WS2 (P6_3/mmc), band gap. Want 1.1 eV, within 0.1 eV. Will scan biaxial strain in the (0001) plane. GFN1-xTB calculations in tblite 0.8.0. Settings are limited to 0, +1.5, +3 and +4.5 %. Other values cannot be run.

Initial setting 0 %. Got 1.8 eV. The value from the first run was too high. That run was already at an end of the available settings. So the search moves to the one side left. Next is +3 %, with 1.2 eV. This is within the tolerance of the target. The search ends.